Search over biaxial strain in the (001) plane for a target volume per atom of ZrHfGe2O8 (I-4)

I wanted to find the biaxial strain in the (001) plane at which the volume per atom of ZrHfGe2O8 (I-4) reaches 10.378 Å³, within 0.020 Å³, using MACE-MPA-0 calculations in MACE 0.3.16. The available settings are limited to -4.5, -3, -1.5 and 0 %, and I have no runs at any other value.

At 0 %, the first result was 10.715 Å³. So far the result is too high. It is known that stretching a crystal usually gives it more volume. On that basis I continued with −3 %, which gave 10.382 Å³. The result lies within the tolerance of the target, so no further runs are needed.